This section determines the strain along [100] under uniaxial stress for which GaIn7Te4Se4 (Pm) has a mean nearest-neighbour distance of 2.714 Å, with a tolerance of 0.001 Å. The calculations were done with VASP 6.6.1 at the rev-vdW-DF2 level. Only the settings -2, -1, 0, +1 and +2 % can be run.

Run 1 at −1 % gives 2.707 Å. So far the value is too low. It is known that stretching a crystal usually moves its atoms apart. The next setting is therefore +1 %, which gives 2.714 Å. The result is within the tolerance, so no further runs are needed. Total: two runs.